Target: pressure of Nb (diamond) equal to 2 GPa ± 1 GPa, varying the volume per atom. Method: RPBE, run in VASP. Only the settings 23.394, 24.457, 25.52, 28.71 and 29.774 Å³ can be computed.

The first run, at 23.394 Å³, gives 10 GPa. Present result: too high. Relevant relation: a smaller volume means a higher pressure. Next setting: 24.457 Å³. Result at 24.457 Å³: 6 GPa.

A straight line through the two most recent runs puts the target at roughly 25.5 Å³. The next run uses 25.52 Å³, the closest possible setting, and yields 3 GPa. The deviation from 2 GPa is within the tolerance. The search is complete after three runs.

The table gives every run in order of execution.

| volume per atom (Å³) | pressure (GPa) |
|---|---|
| 23.394 | 10 |
| 24.457 | 6 |
| 25.52 | 3 |